Here is a search problem. For SrCl2 (fluorite), at which biaxial strain in the (001) plane does the mean nearest-neighbour distance come to 3.0244 Å within 0.0030 Å? The runs use PBEsol in GPAW 26.7.0. Keep in mind that results can be obtained for 0, +1, +2 and +3 % only, so those are the settings we can check.

Our first try is at 0 %, and it comes out at 2.9887 Å. The value so far is too low. Since stretching a crystal usually moves its atoms apart, the next setting should be +1 %. It gives 3.0031 Å. We moved in the right direction, just not far enough. The next run, at +3 %, gives 3.0336 Å. From the last two results, a straight line suggests about +2.4 %. So we try +2 %, the nearest available setting. The result is 3.0181 Å. Neither +2 % nor +3 % gives a result within the tolerance, although the target of 3.0244 Å lies between them and they are neighbouring settings. The nearer one is +2 %, at 3.0181 Å. If we join the two results with a straight line, the target is reached at about +2.4 %.